Which of 12 crystals of three elements has a band gap of 1.50 eV, within 0.10 eV? We calculate the band gap one candidate at a time with PBEsol0 in VASP. A relaxation with LDA provides the crystal structures for these calculations. For each candidate we already know the mean atomic mass, as listed below.

\begin{tabular}{lrr}
\hline
candidate & structure & mean atomic mass (u) \\
\hline
Sn4Te3Se & R-3m & 117.1 \\
ZrHfO4 & P-4m2 & 55.6 \\
Y2CdSe4 & spinel & 86.6 \\
GeSnO4 & Pmn2\_1 & 42.6 \\
CuBSe2 & I-42d & 58.1 \\
Pb2SeS & R-3m & 131.4 \\
HgZnTe2 & R3m & 130.3 \\
ZnHgSe2 & R3m & 106.0 \\
Pb2SeS & C2/c & 131.4 \\
Pb2SeS & P-1 & 131.4 \\
Pb4Te3Se & R-3m & 161.3 \\
Zn5CdTe6 & P3m1 & 100.4 \\
\hline
\end{tabular}

Earlier results for crystals of three elements suggest a rule of thumb. If the mean atomic mass is higher, the band gap is mostly smaller, and this steers the search.

1. The first candidate is Y2CdSe4, and its band gap comes out as 2.06 eV.
2. Since the value is too high, we try Zn5CdTe6, which has a higher mean atomic mass (100.4 u). It gives 2.64 eV.
3. For Zn5CdTe6, the value goes the wrong way, which shows that the mean atomic mass is not all that counts. We need a lower result, so we take HgZnTe2, with a higher mean atomic mass of 130.3 u. The calculation gives 1.44 eV.

This is the crystal we look for, and no further candidates are needed.